At which biaxial strain in the (001) plane does the mean nearest-neighbour distance of NiPdSiGe (Pm) come to 2.376 Å, within 0.001 Å? This is determined with PBEsol in VASP. Computations were restricted to 0, +1.5, +3 and +4.5 %.

A first run at +4.5 % gives 2.387 Å.
The current value is too high, and stretching a crystal usually moves its atoms apart. Accordingly, +1.5 % is tried next and yields 2.376 Å.
This meets the target within tolerance, which ends the search.